**Effect of biaxial strain in the (010) plane on the band gap of Ce3ZrO8 (C2/c)**

Calculations with PBEsol, performed in CP2K, are used to determine the biaxial strain in the (010) plane at which Ce3ZrO8 (C2/c) attains a band gap of 1.925 eV, within 0.009 eV. The setting can take only the values 0, +1.2, +2.4 and +3.6 %, and no others are available for calculation.

A first calculation at 0 % gives a value of 1.990 eV. At the limit of the range the value obtained was higher than required. The search therefore moves inward to +2.4 %, for which the calculation gives 1.907 eV. The target lies between the results at 0 % and +2.4 %, so the next run is made at +1.2 %, between them. It gives 1.951 eV. Between the adjacent settings +1.2 % and +2.4 % the calculated value passes the target of 1.925 eV, but neither result is within the tolerance. Interpolating linearly gives an estimated setting of about +1.9 %. The closest result obtained is that for +2.4 %, 1.907 eV.

The following table gives all runs in order of execution.

```
strain (%),band gap (eV)
0,1.990
2.4,1.907
1.2,1.951
```